Aim: find which of 11 crystals that contain cadmium has a formation energy of -2.187 eV/atom, within 0.090 eV/atom. The formation energy is calculated with PBEsol in VASP 6.6.1, one candidate at a time. For each candidate, earlier calculations provide the mean nearest-neighbour distance. These values are listed below.

| candidate | structure | mean nearest-neighbour distance (Å) |
|---|---|---|
| CdTiO3 | cubic perovskite | 2.0792 |
| CaZnCd2F8 | Immm | 2.1180 |
| Nb2Cd3As4 | P-43m | 2.5631 |
| Mg7CdO8 | P3m1 | 1.9893 |
| CdPb4Se5 | I-4m2 | 2.8524 |
| V2CdSe4 | spinel | 2.5496 |
| Cd2Ge2TeS3 | Pmmm | 2.7168 |
| InCdBiTe | R3m | 2.8592 |
| Be3CdSe3S | R3m | 2.2365 |
| ZnCd2Se3 | I-4m2 | 2.5468 |
| MgCdS2 | R3m | 2.4650 |

Guide for the search: in earlier results for crystals that contain cadmium, the formation energy is mostly higher where the mean nearest-neighbour distance is larger.

The first candidate, CdPb4Se5, gives -0.316 eV/atom. Above the target. Next candidate: Be3CdSe3S, with a smaller mean nearest-neighbour distance of 2.2365 Å. Result: -0.707 eV/atom. The last result is too high, so the search moves to a smaller mean nearest-neighbour distance. Mg7CdO8 (1.9893 Å) gives -2.479 eV/atom. A linear estimate places the target near a mean nearest-neighbour distance of 2.0300 Å. The next candidate is CdTiO3 (2.0792 Å), the closest of those remaining, with a result of -2.166 eV/atom. The result is within the tolerance. This crystal is the answer. The search took four runs.